For Al2O3 (C2/m), the aim is a band gap of 6.733 eV, within 0.020 eV. The biaxial strain in the (001) plane is varied, and each setting is calculated with HSE06@PBE in GPAW. The crystal structures were relaxed beforehand with PBEsol. Runs can be carried out at -3, -2, -1 and 0 %, and at no other setting.

The initial run is made at 0 % and gives 6.492 eV. The first run used an extreme setting, and its value was too low. Only settings on one side therefore remain. The next run uses -2 %. It gives 6.697 eV. Since the last step fell short, the setting is pushed further to -3 %. The result is 6.783 eV. A linear interpolation between the results for -3 % and -2 % reaches the target of 6.733 eV at about -2.4 %. That point lies between two available settings. Neither of them meets the tolerance. The closest result is 6.697 eV, for -2 %.